### A search among crystals that contain titanium for a chosen transverse speed of sound

In this section I look among 16 crystals that contain titanium for one whose transverse speed of sound is 4.792 km/s, to within 0.090 km/s. Each candidate was calculated in turn with MACE-MPA-0, using MACE. To guide the search, I use the mean atomic mass, which is known for all candidates and given below.

```
candidate    structure  mean atomic mass (u)
Ti4AlAsC2        P-6m2                    40
ZrTiSi2           Pmmm                    49
ZrTi3N4          Pm-3m                    36
TiAlCN             R3m                    25
Ti2NbN3           Immm                    38
Ti5Cu3          P4/mmm                    54
Ti3GeO8           C2/m                    29
ZrTi2Pb3O9        Cmm2                    64
Ti2VSi4Ge2        C222                    45
Ti4Co7Si6        Im-3m                    45
La4Hf3TiO14       R-3m                    62
Ti2NiPdSi2      Pmc2_1                    53
Ti4VCN4           Immm                    31
TiVCN             P3m1                    31
Sr2TiReO6        Fm-3m                    51
Ti2Co3PtIr2       C2/m                   107
```

Among crystals that contain titanium, a higher mean atomic mass has mostly gone together with a lower transverse speed of sound in earlier results, and I let this guide my choice. I began with ZrTiSi2, for which the transverse speed of sound comes out as 2.873 km/s. This is too low, so I turned to a crystal with a lower mean atomic mass: Ti3GeO8, whose mean atomic mass is 29 u. It gives 4.834 km/s. This is the crystal I was looking for, so the search ends here, after two runs.